Searching among crystals of space group P4/mmm for a target effective electron mass

The aim is to find which of 9 crystals of space group P4/mmm has an effective electron mass of 0.27 mₑ within 0.01 mₑ. Calculations with LDA in FLEUR MaX-R8.1 treat the candidates one after the other. We relax all crystal structures with PBEsol before these calculations.

For each candidate, the band gap is known from earlier calculations, as the following table shows.

```
candidate  band gap (eV)
BaSrF4              6.25
Mg2HfTiO6           0.71
K3BaSe2I            0.83
K3BaSe2Cl           0.85
Na2BrCl             4.25
NaTi2BiO6           1.91
K3BaSe2Br           0.81
ScAlN2              0.56
BaSrTi2O6           1.77
```

For crystals of space group P4/mmm, a larger band gap mostly goes with a larger effective electron mass in earlier results. We use this trend to choose the next candidate.

For K3BaSe2Br, the first candidate, the calculation gives 0.31 mₑ. This is too high, so we turn to a crystal with a smaller band gap: ScAlN2, with a band gap of 0.56 eV, gives 0.20 mₑ. A larger band gap should raise the result, so we calculate Mg2HfTiO6, with 0.71 eV, and find 0.27 mₑ. This crystal is therefore the one we look for, and the search ends.